Which of 8 crystals of space group Pmm2 that contain tin reaches a density of 9.50 g/cm³, within 0.20 g/cm³? To answer this, the density is calculated with r2SCAN in the unnamed plane-wave code, one candidate after another. The table below lists the candidates together with their mean atomic mass, which is already known.

\begin{tabular}{lr}
\hline
candidate & mean atomic mass (u) \\
\hline
Li3Ag3Sn2 & 72.7 \\
SiSn4C3 & 67.4 \\
Ni3Cu3Sn2 & 75.5 \\
Ba2TiSnO6 & 53.7 \\
CoCu5Sn2 & 76.8 \\
Mg2TiSnO6 & 31.1 \\
Sr2TiSnO6 & 43.8 \\
Ca2TiSnO6 & 34.3 \\
\hline
\end{tabular}

Previous results for crystals of space group Pmm2 that contain tin suggest a common trend: where the mean atomic mass is higher, the density is mostly higher as well, and the search draws on this.

The search begins with Mg2TiSnO6, whose density comes out as 3.93 g/cm³. The result is too low, so a candidate with a higher mean atomic mass is needed, and CoCu5Sn2, at 76.8 u, gives 9.35 g/cm³. The search therefore ends with this crystal, which matches the target of 9.50 g/cm³ after two runs.